This protocol describes a search for the biaxial strain in its plane at which the minimum direct gap of MoO3 (single layer) equals 2.85 eV within 0.02 eV. All runs use PBE in SIESTA. For this question, only the settings 0, +0.75, +1.5 and +2.25 % are open to us in the runs.

The starting point is +0.75 %, with a result of 2.74 eV.

The value is below the target. A single run does not show the direction, so we try +2.25 % next and obtain 2.91 eV.

Drawing a straight line through the last two results, we expect the target near +1.72 %. The closest setting we can use is +1.5 %. It gives 2.84 eV.

This lies within the tolerance around the target of 2.85 eV, so the search ends after three runs.